The question is which shear strain between [1-100] and [0001] brings the mean nearest-neighbour distance of FeNi (WC type) to 2.4698 Å, within 0.0020 Å. Runs with PET-OMat-S in UPET are used to find it. The available runs cover the settings 0, +1.5, +3 and +4.5 %. No other setting can be run.

The first run, at 0 %, gives 2.5089 Å. The first run was made at an extreme setting. Its result was too high. This left only the settings on one side as candidates. The next choice was +3 %, which gave 2.4835 Å.

The last two runs suggest, by a linear estimate, a setting of about +4.6 %. The closest available one is +4.5 %. It gives 2.4691 Å. With this result, the target of 2.4698 Å is met within the tolerance. The search is complete.